## Locating a crystal of specified band gap among crystals that contain aluminium

Which of 8 crystals that contain aluminium has a band gap of 3.6 eV, within 0.2 eV? The band gap is calculated for one candidate at a time with PBEsol in Quantum ESPRESSO. The known mean atomic masses of the candidates are as follows.

<table>
<tr><th>candidate</th><th>structure</th><th>mean atomic mass (u)</th></tr>
<tr><td>NbAl2</td><td>I4/mmm</td><td>49.0</td></tr>
<tr><td>AlGa2InAs4</td><td>P3m1</td><td>72.6</td></tr>
<tr><td>AlGaSbN</td><td>R3m</td><td>58.1</td></tr>
<tr><td>TaAlNiCu</td><td>P4mm</td><td>82.5</td></tr>
<tr><td>AlBPN</td><td>I2_12_12_1</td><td>20.7</td></tr>
<tr><td>AlGaRu2</td><td>Heusler</td><td>74.7</td></tr>
<tr><td>AlF3</td><td>R-3c</td><td>21.0</td></tr>
<tr><td>CsAlO2</td><td>Fd-3m</td><td>48.0</td></tr>
</table>

Within crystals that contain aluminium, earlier work shows that a smaller band gap is mostly found together with a higher mean atomic mass, and candidates are chosen accordingly.

AlF3 is taken first. Its band gap is 7.7 eV. With the result above the target, CsAlO2 follows, having a mean atomic mass of 48.0 u, which is higher. Its result is 4.4 eV. Linear estimation from the last two results points to a mean atomic mass near 54.5 u. AlGaSbN, whose mean atomic mass is 58.1 u, is the closest left, and it gives 0.0 eV. The straight line through the two most recent results meets the target at a mean atomic mass of about 49.8 u. Nearest of the rest is NbAl2, at 49.0 u, with a result of 0.0 eV. Outcome: no match found. The results gathered, taken together with the rule that steered the search, place the mean atomic mass of the wanted crystal between 48.0 u and 49.0 u. No remaining candidate has a mean atomic mass in that interval. Closest result: CsAlO2, with 4.4 eV.